The task is to pick, from 13 crystals that contain gallium, the one whose minimum direct gap is 0.260 eV within 0.030 eV. We work through the candidates one by one, using PBEsol in FLEUR MaX-R8.1. Before these calculations, the crystal structures had been relaxed with a different method, PBE+D3(BJ).

Each candidate's mean atomic mass is known in advance and appears in the table.

```
candidate  structure  mean atomic mass (u)
GaInS2         P-6m2                    62
GaS             R-3m                    51
GaSe             R3m                    74
GaInSe2          R3m                    86
Ga2TeSe         P3m1                    87
Ga2SeS          P3m1                    63
GaBPN          P-6m2                    31
Ga2SeS         P-6m2                    63
Ga2TeSe          R3m                    87
Ga4TeSe2S       P3m1                    75
GaInS2           R3m                    62
GaInSeS          R3m                    74
GaInS2        P6_3mc                    62
```

For crystals that contain gallium, earlier results suggest that a higher mean atomic mass usually goes with a smaller minimum direct gap. This helps us decide which candidate to try.

We start with Ga2TeSe (R3m). The calculation gives 0.223 eV. We are below the target, so we go to GaInSe2, whose mean atomic mass of 86 u is lower. This gives 0.253 eV. This crystal matches the target closely enough, and the search is complete.